Which thickness of a film with (010) faces gives TaNbB2 (Amm2) the density of states near the Fermi level I wanted

Here the goal is a density of states near the Fermi level of 0.66 states/eV per atom for TaNbB2 (Amm2), to within 0.01 states/eV per atom, by adjusting the thickness of a film with (010) faces. I did the calculations with PBEsol in Quantum ESPRESSO. My runs are limited to 4.9, 6.5, 8.2 and 9.8 Å, with nothing in between.

My first run was at 8.2 Å, which gives 0.59 states/eV per atom.
The value is below the target, and with a single point I can't tell the direction, so I tried 6.5 Å next, which gives 0.66 states/eV per atom.
That meets the target within the tolerance, after two runs.